Dependence of the strain normal to the plane of BaBiO3 (C2/m) on biaxial strain in the (010) plane

The biaxial strain in the (010) plane at which the strain normal to the plane of BaBiO3 (C2/m) reaches 1.02 %, within 0.20 %, is determined from MACE-MPA-0 calculations performed with MACE 0.3.16. The accessible settings were limited to -2.4, -1.2, +1.2 and +2.4 %, and no intermediate values were considered.

An initial run at -2.4 % yields 2.09 %. Because a crystal that is stretched in a plane usually gets thinner across it and the current value was too high, +1.2 % was chosen for the next run, giving -1.00 %.

A straight line through the last two runs reaches the target at about -1.2 %. The nearest available setting, -1.2 %, gives 1.03 %. The result falls within the tolerance, and the search was terminated at this point.

The runs are summarized below in chronological order.

```
strain (%)  normal strain (%)
-2.4                     2.09
1.2                     -1.00
-1.2                     1.03
```